For CaSe (rock salt), the pressure is changed until the entropy at 298 K comes to 33.7 J/(K·mol of atoms), within 0.1 J/(K·mol of atoms). Method: PBEsol. Program: Quantum ESPRESSO 7.5. Runs are available only at 0, 1, 2 and 4 GPa.

At 0 GPa, the first run gives 34.9 J/(K·mol of atoms).

First run: extreme setting, value too high. Remaining settings lie on one side. Run at 2 GPa gives 33.7 J/(K·mol of atoms).

That is close enough to 33.7 J/(K·mol of atoms). Search done after two runs.